At which biaxial strain in the (001) plane does the in-plane stress of GeO2 (rutile) reach 4.324 GPa, to within 0.500 GPa? Calculations with PBE in VASP answer this. Calculations are limited to -1.6, -0.8, +0.8 and +1.6 %.

Starting at +0.8 %, the value comes out at 2.338 GPa. The value so far is too low. Since more stretching needs more tensile stress, the next setting is +1.6 %, on the side this points to. It gives 4.422 GPa. This is close enough, and the search ends.